Which of the 10 crystals of space group P4/mmm that contain copper has a density of 6.0 g/cm³? A result within 0.2 g/cm³ is accepted, and the density is obtained for each candidate separately from PBEsol calculations in GPAW.

Below, each candidate is listed together with its known mean atomic mass.

| candidate | mean atomic mass (u) |
|---|---|
| ZnCu | 64.46 |
| Cs2CuBiF6 | 65.23 |
| Rb2CuBiF6 | 55.75 |
| Na2CuBiF6 | 43.25 |
| Ti2CuPt | 88.59 |
| Al4CuAg | 46.56 |
| Ba2CuHgO4 | 75.35 |
| K2CuBiF6 | 46.47 |
| GaCuRe2 | 126.42 |
| KCu4S3 | 48.68 |

Among crystals of space group P4/mmm that contain copper, a higher mean atomic mass has mostly been found to go with a higher density. The choice of candidates is guided accordingly.

The first candidate chosen is Na2CuBiF6. Its density is calculated as 4.1 g/cm³. Since the result falls short of the target, the next candidate should have a higher mean atomic mass. Rb2CuBiF6 is chosen (55.75 u), and 4.9 g/cm³ is obtained. A straight-line estimate gives a mean atomic mass of approximately 72.94 u for the target. Of the candidates left, Ba2CuHgO4 lies nearest, at 75.35 u, and a value of 7.0 g/cm³ is found. From a linear estimate based on the last two results, the target should be met at a mean atomic mass near 66.02 u. The closest candidate left is Cs2CuBiF6, with 65.23 u, for which 5.5 g/cm³ is obtained. On the basis of the results obtained and the rule used to guide the search, the required crystal is expected to have a mean atomic mass between 65.23 u and 75.35 u. None of the candidates not yet calculated falls within this interval. The closest value found is that of Cs2CuBiF6, 5.5 g/cm³, and the search is therefore ended after four runs.